Picking one of the crystals of space group P4/mmm by its net spin moment per atom

Our question: which of 10 crystals of space group P4/mmm has a net spin moment per atom of 1.950 μB, within 0.080 μB? We calculate the net spin moment per atom for one candidate at a time, with PBE in VASP 6.6.1.

From earlier calculations, we have the following values of density of states near the Fermi level.

```
candidate  DOS within 0.2 eV of the Fermi level (states/eV per atom)
Zn2CoAu                                                          0.5
SrFeC2N                                                          0.8
NbCo6Mo                                                          0.9
CaOsTeO2                                                         0.5
CrMoO6                                                           0.5
Mn3Fe2Ni5                                                        0.9
Ba2ZrVO6                                                         0.3
Ti2MnRu                                                          0.6
Fe6CoPt                                                          0.6
Fe2CoRu                                                          1.2
```

Among crystals of space group P4/mmm, a higher density of states near the Fermi level mostly goes with a larger net spin moment per atom. This guides our choice.

1. The first candidate is NbCo6Mo. Its net spin moment per atom comes out at 0.169 μB.
2. With the result below the target, the search moved to Fe2CoRu, whose density of states near the Fermi level is higher at 1.2 states/eV per atom, and obtained 2.016 μB.

This crystal meets the target, 1.950 μB, and we stop after two runs.